**Longitudinal speed of sound among crystals that contain lead**

Which of 11 crystals that contain lead has a longitudinal speed of sound of 3.012 km/s, within 0.100 km/s? Candidates are calculated one after another with SevenNet-0 in SevenNet.

Below, the candidates appear with their mean atomic mass, which is known in advance.

```json
[
  {"candidate": "SnPb2Se3 (P-3m1)", "mean atomic mass (u)": 128.3},
  {"candidate": "BaHf2PbO6 (Pmm2)", "mean atomic mass (u)": 79.8},
  {"candidate": "ZrNbPb2O6 (P4/mmm)", "mean atomic mass (u)": 69.5},
  {"candidate": "SiSnPb2O6 (R-3)", "mean atomic mass (u)": 65.7},
  {"candidate": "LaPbO (P4/nmm)", "mean atomic mass (u)": 120.7},
  {"candidate": "BaGe2PbO6 (P4/mmm)", "mean atomic mass (u)": 58.6},
  {"candidate": "YPbPS (P4/mmm)", "mean atomic mass (u)": 89.8},
  {"candidate": "Ba2Hf3PbO9 (P4/mmm)", "mean atomic mass (u)": 77.4},
  {"candidate": "PbSe (rock salt)", "mean atomic mass (u)": 143.1},
  {"candidate": "BaPbS2 (R-3m)", "mean atomic mass (u)": 102.2},
  {"candidate": "Zn5PbSe6 (P3m1)", "mean atomic mass (u)": 84.0}
]
```

Within crystals that contain lead, earlier results link a higher mean atomic mass to a lower longitudinal speed of sound in most cases, which guides the choice of candidates.

Starting with Ba2Hf3PbO9 gives 5.704 km/s. With the result too high, PbSe is chosen for its higher mean atomic mass of 143.1 u. It returns 2.896 km/s. With the result too low, SnPb2Se3 is chosen for its lower mean atomic mass of 128.3 u. It returns 3.031 km/s. This is the crystal the search was looking for, found after three runs.